## Working out the thickness of a film with (100) faces needed for a given mean nearest-neighbour distance in Fe3C (Pnma)

What we set out to find was the thickness of a film with (100) faces that brought the mean nearest-neighbour distance of Fe3C (Pnma) to 1.9583 Å within 0.0008 Å, using PBE calculations in the unnamed plane-wave code. Only the settings 5, 7.5, 10 and 12.5 Å are admissible for the calculations.

The first run, at 5 Å, gave 1.9488 Å. That first run, at the outermost setting, gave a value that was too low. Nothing lay past it, so we went the other way to 7.5 Å, and the result was 1.9588 Å. This result was close enough to the target of 1.9583 Å, and the search ended after two runs.